**Selecting from crystals that contain zirconium by minimum direct gap**

We searched 10 crystals that contain zirconium for one with a minimum direct gap of 1.244 eV, within 0.090 eV. Each candidate was calculated in turn with r2SCAN in VASP 6.6.1. Before these calculations, the structures were relaxed with PBE+D3(BJ).

The table lists the mean atomic mass of each candidate, which was already known.

\begin{tabular}{lrr}
\hline
candidate & structure & mean atomic mass (u) \\
\hline
ZrPtSe2S2 & Pm & 84.73 \\
Zr2Hf2Se5S3 & P3m1 & 85.87 \\
ZrPtSe4 & P2/c & 100.36 \\
ZrTiSeS5 & Pm & 47.30 \\
ZrO2 & CdI2 type & 41.07 \\
ZrPtS4 & P2/m & 69.09 \\
ZrTe2O8 & P-3m1 & 43.13 \\
ZrHf2Se6 & P-3m1 & 102.45 \\
ZrSeS & P3m1 & 67.42 \\
ZrHf2S6 & R-3 & 71.17 \\
\hline
\end{tabular}

For crystals that contain zirconium, earlier results show that the minimum direct gap is mostly smaller where the mean atomic mass is higher. The search made use of this. ZrSeS was calculated first. It gives 1.514 eV. To lower the result, we chose ZrHf2S6, whose mean atomic mass is higher (71.17 u). This gives 1.782 eV. For ZrHf2S6, the value went the wrong way. The mean atomic mass alone does not decide the result. To lower the result, we chose Zr2Hf2Se5S3, whose mean atomic mass is higher (85.87 u). This gives 1.227 eV. The result is within the tolerance, so the search ends with this crystal after three runs.